At which strain along [0001] under uniaxial stress does the transverse strain of Hf5CN4 (R-3m) reach -0.54 %, within 0.06 %? Calculations with PBEsol in VASP answer this. Only the settings -2, -1, +1 and +2 % are available for calculation.

The search opens at -1 % with a result of 0.28 %.

So far the result is too high, and physics points the way: a crystal that is stretched in one direction usually shrinks across it. The search therefore tries +2 % and obtains -0.55 %.

This one is within the tolerance, and the search finishes.